The target is a mean nearest-neighbour distance of 2.181 Å for B2SbAs (P-4m2), with a tolerance of 0.001 Å. The biaxial strain in the (100) plane is varied, and each setting is calculated with PET-OMat-S in UPET. Only the values 0, +1, +2 and +3 % can be sampled in the calculations.

The starting point is 0 %. It gives 2.162 Å. The value so far is too low. We know that stretching a crystal usually moves its atoms apart. The next run therefore used +2 %. It gave 2.181 Å. This meets the target of 2.181 Å within the tolerance. The search ends.